This section follows a search through 9 crystals of space group R3m for an elastic constant C13 of 37.61 GPa, with a tolerance of 4.00 GPa, where each candidate was calculated in turn with SevenNet-l3i5 in SevenNet. Earlier calculations give the volume per atom of every candidate, and these values are collected in the following table.

| candidate | volume per atom (Å³) |
|---|---|
| RbS3Cl | 32.192 |
| Si3GeSn2C4 | 14.646 |
| Hf7NbC4 | 16.482 |
| InNiAg2Au | 17.677 |
| CaMg2HgS4 | 20.345 |
| GaB3Sb2P2 | 16.784 |
| MgPbSeS | 24.050 |
| TaVSiC | 12.643 |
| Li3SbTe3S | 34.631 |

Earlier results for crystals of space group R3m show that those with a larger volume per atom mostly have a lower elastic constant C13, and this guided the choice of candidates. The first calculation, for TaVSiC, gives an elastic constant C13 of 180.16 GPa. Being too high, the result leads to RbS3Cl, a candidate with a larger volume per atom of 32.192 Å³. Its calculation gives 9.08 GPa. The value is too low, which points to a crystal with a smaller volume per atom, and CaMg2HgS4, whose volume per atom is 20.345 Å³, yields 46.40 GPa. A linear estimate based on the last two results suggests a volume per atom of about 23.135 Å³. The nearest remaining candidate is MgPbSeS, at 24.050 Å³, with a result of 36.65 GPa. This is the crystal the search was looking for, so no further candidates were examined.